The aim is to identify, among 13 crystals that contain aluminium, a crystal with a bulk modulus within 6 GPa of 193 GPa. The bulk modulus is obtained with PET-MAD-S 1.6 in UPET for a single candidate at a time.

The table below gives, for each candidate, the mean nearest-neighbour distance obtained in earlier calculations.

<table>
<tr><th>candidate</th><th>structure</th><th>mean nearest-neighbour distance (Å)</th></tr>
<tr><td>AlGa2BP4</td><td>Pm</td><td>2.176</td></tr>
<tr><td>Al2Ga3InAs4N2</td><td>Cm</td><td>2.134</td></tr>
<tr><td>AlGaAg2Te4</td><td>P3m1</td><td>2.642</td></tr>
<tr><td>Al5PtW2</td><td>P4/mmm</td><td>2.725</td></tr>
<tr><td>AlGa6InSb6As2</td><td>Imm2</td><td>2.594</td></tr>
<tr><td>Al4In4SbAs3P4</td><td>R3m</td><td>2.448</td></tr>
<tr><td>Al2Sn</td><td>CdI2 type</td><td>2.876</td></tr>
<tr><td>AlGa5N6</td><td>Cm</td><td>1.926</td></tr>
<tr><td>AlCdIr4B4</td><td>C2/m</td><td>2.251</td></tr>
<tr><td>Sc2AlGaN4</td><td>R3m</td><td>2.139</td></tr>
<tr><td>Al2GaSb2As5</td><td>Cm</td><td>2.507</td></tr>
<tr><td>Al5Sb2P3</td><td>Cm</td><td>2.438</td></tr>
<tr><td>Al3B3Sb5P</td><td>P3m1</td><td>2.323</td></tr>
</table>

Within crystals that contain aluminium, earlier calculations show that a lower bulk modulus mostly accompanies a larger mean nearest-neighbour distance. Candidates are chosen with this in mind.

The first candidate is Al3B3Sb5P, for which the bulk modulus comes out as 72 GPa. Being too low, this result points to a crystal with a smaller mean nearest-neighbour distance. The choice falls on AlGa5N6 (1.926 Å), which yields 192 GPa. This crystal is the one sought, and the search concludes after two runs.